Out of 15 crystals of three elements, we want the one with a volume per atom of 23.116 Å³ within 0.400 Å³. The volume per atom comes from rev-vdW-DF2 calculations in VASP, done candidate by candidate.

The table below lists the mean atomic mass of each candidate, which is already known.

```
candidate  structure  mean atomic mass (u)
Ge3SO6          Cmcm                 34.59
Ga2SeS         P-6m2                 62.62
VMoS4           C2/m                 45.86
WMoN2           Pmm2                 76.95
WAsBr             Pm                112.89
Mo4Se7S           Cm                 80.72
ScB2N3      P6_3/mcm                 18.10
AlB2P3          Fmm2                 23.59
ZrW2O8         P-3m1                 53.35
Mo2SeS3           Pm                 61.18
ZrPtSe4         P2/m                100.36
SiSnN2         P-6m2                 43.70
Cd3SnS4       P4/mmm                 73.02
WMo3S8            Pm                 60.68
SrClF         P4/nmm                 47.36
```

For crystals of three elements, earlier results show a volume per atom that is mostly larger where the mean atomic mass is higher. We let this guide which candidate to try.

1. Our first calculation is for SiSnN2: 14.546 Å³.
2. The result is below the target. We move to a higher mean atomic mass and pick ZrPtSe4 (100.36 u), which gives 23.091 Å³.

That is close enough to 23.116 Å³, and this crystal is the one we were after.